**Co3Ni3Pd2 (Pm): setting the in-plane stress by means of the biaxial strain in the (001) plane**

To determine the biaxial strain in the (001) plane at which Co3Ni3Pd2 (Pm) attains an in-plane stress of -3.072 GPa, within 0.600 GPa, a series of EAM calculations was carried out in LAMMPS 22 Jul 2025. Only the settings -2, -1, +1 and +2 % can be examined, as the runs are restricted to these values.

The first calculation, at +2 %, gives 5.221 GPa.

It is known that more stretching needs more tensile stress. As the result so far was too high, the search continued with -1 %, yielding -3.300 GPa.

This is close enough to the target of -3.072 GPa, and the search ended after two runs.